# A search among crystals that contain aluminium for a given minimum direct gap

We want to find, among 13 crystals that contain aluminium, one whose minimum direct gap is 3.17 eV to within 0.10 eV. Each candidate is calculated in turn with r2SCAN in VASP. The crystal structures used here had been relaxed beforehand with PBEsol. Below, each candidate is shown with its mean atomic mass, known beforehand.

| candidate | structure | mean atomic mass (u) |
|---|---|---|
| La2AlGaO6 | P4/mmm | 47 |
| CdAl2O4 | spinel | 33 |
| AlAs | zinc blende | 51 |
| AlGaInN3 | P2_1 | 42 |
| MgZrAl2O6 | Imm2 | 27 |
| Sc2Al2GaN5 | R-3m | 28 |
| ScAl2InN4 | R3m | 34 |
| Al5GaAg6O12 | P-31m | 43 |
| La2ScAlO6 | I4/m | 45 |
| AlF3 | R-3c | 21 |
| Al2InN3 | P3m1 | 35 |
| AlCuSb2P2 | C2 | 66 |
| Al5InSb6 | P3m1 | 82 |

Earlier results for crystals that contain aluminium show that those with a higher mean atomic mass mostly have a smaller minimum direct gap, and this guides which candidate to try next. The search begins with AlCuSb2P2, at 1.10 eV. Because the result is too low, we choose La2AlGaO6 next, whose mean atomic mass of 47 u is lower. Its value is 4.13 eV. A linear estimate based on the last two results points to a mean atomic mass of about 53 u. Among the candidates still open, AlAs (51 u) is nearest, giving 2.60 eV. The search ends here without a match. Going by the results so far and the rule that guided the search, the crystal we are after should have a mean atomic mass between 47 u and 51 u, but none of the candidates we have not yet tried falls in that range. The closest result came from AlAs, at 2.60 eV.